The strain along [010] under uniaxial stress is sought at which the transverse strain of Al3InN4 (Cm) comes to -0.22 % (tolerance 0.04 %). Method: PBEsol in VASP. The available settings are -1.5, -0.75, +0.75 and +1.5 %, and no others.

Start at -1.5 %, which gives 0.39 %. The value is too high. Since a crystal that is stretched in one direction usually shrinks across it, the next setting is +0.75 %, which gives -0.20 %. The result is close enough to -0.22 %, so the search is complete after two runs.